We calculate the ionisation energy of 11 films with (11-20) faces one by one with PBEsol in Quantum ESPRESSO until one reaches 4.51 eV within 0.08 eV. Earlier calculations give the band gap for each candidate, as the table lists.

```
candidate          crystal structure   film  band gap (eV)
MgZnO2(11-20)                   R-3m  4.5 Å          0.316
Al2GaN3(11-20)                  P3m1  4.7 Å          1.492
AlGa2In2P5(11-20)                R3m  4.0 Å          1.852
AlIn3P4(11-20)                  P3m1  4.1 Å          2.000
MgZnTe2(11-20)                  P3m1  6.6 Å          2.199
AlGaInN3(11-20)                 P3m1  8.1 Å          0.960
Al2AsP(11-20)                    R3m  9.9 Å          0.763
YScAl2N4(11-20)                 R-3m  7.8 Å          0.755
YAlN2(11-20)                    P3m1  5.2 Å          1.411
Ga4C3(11-20)                    R-3m  8.4 Å          0.395
ZnAlAsSe(11-20)                  R3m  4.0 Å          2.404
```

Earlier results for films with (11-20) faces show that those with a larger band gap mostly have a higher ionisation energy, and this guides the choice. First we calculate Al2AsP(11-20) and obtain 5.49 eV. To bring the value down, we take MgZnO2(11-20), a crystal with a smaller band gap of 0.316 eV. The result is 4.33 eV. By linear estimate from the last two results, the target lies near a band gap of 0.385 eV. The closest remaining candidate, Ga4C3(11-20) at 0.395 eV, gives 4.57 eV. This crystal is the one the search looks for, so it ends here.